The aim is to identify, among 12 crystals that contain aluminium, one with a mean nearest-neighbour distance of 2.63 Å within 0.03 Å, and to this end the candidates are calculated one at a time with PBEsol in GPAW. Each candidate's mean atomic mass is available beforehand and is given in the following table.

| candidate | structure | mean atomic mass (u) |
|---|---|---|
| AlCdPS | R3m | 50.61 |
| AlGa4In3As8 | R3m | 78.11 |
| CaAlAsO | P6_3mc | 39.50 |
| Al5Cu3Ag2 | C2/m | 54.13 |
| Zr2Al | P6_3/mmc | 69.81 |
| ScAlGaBiO6 | R3 | 44.66 |
| AlIn4Sb5 | Imm2 | 109.51 |
| ZnAlSbTe | R3m | 85.43 |
| Al8BiAs7 | Pmm2 | 59.33 |
| Al3GaSbAs3 | R3m | 62.15 |
| MgAl2Se2S2 | I4_1md | 42.90 |
| Al2GaInN4 | P-42m | 36.82 |

Earlier results for crystals that contain aluminium show that those with a higher mean atomic mass mostly have a larger mean nearest-neighbour distance, and this trend guides the choice of candidates.

The first crystal calculated is AlGa4In3As8, which gives 2.49 Å.

Because the value is below the target, ZnAlSbTe is tried next, since its mean atomic mass of 85.43 u is higher. It returns 2.62 Å.

It follows that this is the crystal being looked for, found after two runs.